Among 10 crystals that contain barium, we want one whose formation energy is −1.2611 eV/atom, within 0.0700 eV/atom. The formation energy is calculated for each candidate in turn, with r2SCAN in VASP 6.6.1.

From earlier calculations, the candidates have the following values of volume per atom:

| candidate | structure | volume per atom (Å³) |
|---|---|---|
| Ba2BiSbO6 | C2/m | 15.727 |
| Ba3Ru2O7 | I4/mmm | 14.417 |
| BaGaBO4 | Pnma | 12.475 |
| Ba3SrCa2Mo2O12 | P-4m2 | 14.652 |
| BaLi2 | P6/mmm | 38.345 |
| Ba4Hf5PbO15 | P4/mmm | 14.341 |
| Ba2ZnWO6 | Fm-3m | 13.474 |
| Ba6GaBiO2 | P4/mmm | 32.310 |
| Ba2TiPbO6 | Amm2 | 14.616 |
| BaTiS3 | P4mm | 22.617 |

Within crystals that contain barium, the formation energy is mostly higher when the volume per atom is larger, based on earlier results. We lean on that here. We start with Ba2BiSbO6. Its formation energy is −2.2942 eV/atom. We fell short, so the next pick has a larger volume per atom. That is Ba6GaBiO2, with 32.310 Å³, giving −1.5522 eV/atom. A linear estimate from the last two points lands at about 38.816 Å³ for volume per atom. The closest remaining candidate is BaLi2 (38.345 Å³), which gives 0.0501 eV/atom. That wraps up the search. Going by the results so far and the rule we used to guide it, the crystal we want should have a volume per atom between 32.310 Å³ and 38.345 Å³, but none of the untried candidates falls in that range. The closest result was Ba6GaBiO2's, at −1.5522 eV/atom.